At which share of N replaced by C does the lattice parameter c of Sc3In2N5 (C2/m) come to 7.881 Å, within 0.003 Å? Calculations with PBEsol in Quantum ESPRESSO give the answer. Results can be looked up for the settings 0, 6.67, 10 and 20 %, but not for any intermediate setting.

A first calculation at 20 % yields 7.936 Å. The first run was made at an extreme setting, and the result was above the target. Only one side of the range is left to try. With 6.67 % the value is 7.882 Å. The target is reached at 6.67 %, where the value is 7.882 Å. That took two runs altogether.